### A search for a set maximum zone-centre phonon frequency without LO shift across crystals that contain scandium

We search 11 crystals that contain scandium for a maximum zone-centre phonon frequency without LO shift of 172.47 cm⁻¹ within 30.00 cm⁻¹, running PET-OMat-S in UPET 0.3.1 on one candidate after another. The mean atomic mass is known beforehand for each candidate:

| candidate | mean atomic mass (u) |
|---|---|
| ScMoN3 (P4mm) | 36.59 |
| ScN (rock salt) | 29.48 |
| GdScIr4 (F-43m) | 161.85 |
| Y3Sc2InN6 (Cm) | 46.29 |
| Sc2SeS (R-3m) | 50.24 |
| Y3ScHg4 (Im-3m) | 139.25 |
| La2YScO6 (P4/mmm) | 50.77 |
| KScTi2O6 (P4/mmm) | 27.58 |
| ScTaFe4 (P6_3mc) | 74.88 |
| Y3ScAu4 (Im-3m) | 137.44 |
| ScIn3B3 (R3m) | 60.26 |

Earlier results show a trend within crystals that contain scandium. A higher mean atomic mass mostly comes with a lower maximum zone-centre phonon frequency without LO shift, which points to the next candidate.

The search begins with ScTaFe4. Its maximum zone-centre phonon frequency without LO shift comes out at 335.82 cm⁻¹. Too high. The next choice is Y3ScAu4, with a higher mean atomic mass of 137.44 u, and it returns 157.60 cm⁻¹. This crystal meets the target of 172.47 cm⁻¹, so the search ends after two runs.